## Matching a wanted volume per atom within a set of crystals of space group Cm that contain sulfur

Which of 12 crystals of space group Cm that contain sulfur has a volume per atom of 28.90 Å³, within 0.40 Å³? We calculate the volume per atom one candidate at a time with PBE+D3(BJ) in VASP.

The mean atomic masses of all candidates are available beforehand and listed here:

| candidate | mean atomic mass (u) |
|---|---|
| SnSeS | 77 |
| Sb4Te4SeS | 111 |
| In3TeSeS | 97 |
| NbW3Se5S3 | 95 |
| Ta2PdSe4S2 | 94 |
| BiSb3Te2Se2S2 | 105 |
| BiSb3TeSe2S3 | 96 |
| Bi2Sb2TeSe3S2 | 109 |
| TaWS4 | 82 |
| Bi2Sb2TeSe2S3 | 104 |
| VSnSe3S | 73 |
| AlGaInSe2S | 67 |

We choose candidates with one rule in mind: in earlier results for crystals of space group Cm that contain sulfur, those with a higher mean atomic mass mostly had a larger volume per atom.

The first candidate is SnSeS, with a volume per atom of 24.14 Å³.

Because the result is too low, Ta2PdSe4S2 is calculated next. Its mean atomic mass of 94 u is higher, and it yields 20.41 Å³.

This step, to Ta2PdSe4S2, went against the expected trend and away from the target. So the mean atomic mass is only part of the picture, and the search continues. Because the result is too low, Sb4Te4SeS is calculated next. Its mean atomic mass of 111 u is higher, and it yields 29.06 Å³.

That matches the target within the tolerance. This crystal is the one we were looking for.